The aim was to identify the biaxial strain in the (100) plane at which CsKIBr (P4mm) has an electronic permittivity of 2.75, within 0.01. To this end, PBEsol calculations were carried out with VASP 6.6.1. Runs can be performed only at the settings -2, -1, 0, +1 and +2 %, and no intermediate values are accessible.

A value of 2.72 resulted from the initial run at 0 %. As the result fell short of the target and one run does not indicate the direction, a second calculation was performed at +2 %, yielding 2.68. The last step went in the wrong direction, so -1 %, on the other side, was tried next. It gave 2.75. The target of 2.75 is thus met within the tolerance, and the search was concluded after three runs.